At what share of Al replaced by In does the band gap of AlGaO3 (R-3) come to 2.12 eV, within 0.10 eV? This is settled by calculations with VASP 6.6.1 using PBE. Calculations are available only at 0, 25, 50, 75 and 100 %, so the answer has to be drawn from these settings.

At 25 %, the initial calculation yields 2.97 eV. Being too high, the value calls for a second run to find the direction, and at 75 % this yields 1.84 eV. The target lies between the results at 25 % and 75 %, so the next run is made at 50 %, in between, and gives 2.41 eV. No available setting satisfies the target of 2.12 eV. The results for the adjacent settings 50 % and 75 % lie on either side of it without coming within the tolerance, and the nearer of them, 75 %, gives 1.84 eV. Interpolating linearly between the two suggests that the target would be reached at about 63 %.